**Search among crystals that contain lead for a given band gap**

I searched 8 crystals that contain lead for a band gap of 0.468 eV within 0.080 eV. The band gap of each candidate was computed individually with PBE in FLEUR. I took the structures from an earlier relaxation with PBEsol.

The following table gives the known mean atomic mass for every candidate.

| candidate | structure | mean atomic mass (u) |
|---|---|---|
| Ca2AgPb | Amm2 | 99 |
| Mg2Pb2TeSe3 | R3m | 103 |
| MgPbTeSe | R3m | 110 |
| SrTi2PbO6 | Fm-3m | 49 |
| AgPb3 | P6_3/mmc | 182 |
| PbCl2 | fluorite | 93 |
| MnPb | P2_13 | 131 |
| AgPb3 | I4/mmm | 182 |

For crystals that contain lead, earlier results indicate that the band gap is mostly smaller where the mean atomic mass is higher. I chose the candidates accordingly.

1. I began with Mg2Pb2TeSe3, which gave 1.125 eV.
2. This is too high, so I turned to a crystal with a higher mean atomic mass: MnPb, whose mean atomic mass is 131 u. It gave 0.000 eV.
3. A straight line through the last two results put the target at a mean atomic mass of about 119 u. Of the remaining candidates, MgPbTeSe came nearest (110 u) and gave 0.473 eV.

This crystal is the one that was sought, and the search ended after three runs.